Using PBEsol in VASP 6.6.1, we look for the strain along [001] under uniaxial stress that brings the mean nearest-neighbour distance of Hf2Ti2NbN5 (Cm) to 2.149 Å, within 0.001 Å. The answer has to come from a fixed set of settings, because runs are possible only at -1, 0, +1 and +2 %.

At 0 %, our first run yields 2.137 Å.

The value so far is too low. Since stretching a crystal usually moves its atoms apart, we move to +2 %, which gives 2.149 Å. This is within the tolerance, so the search stops here.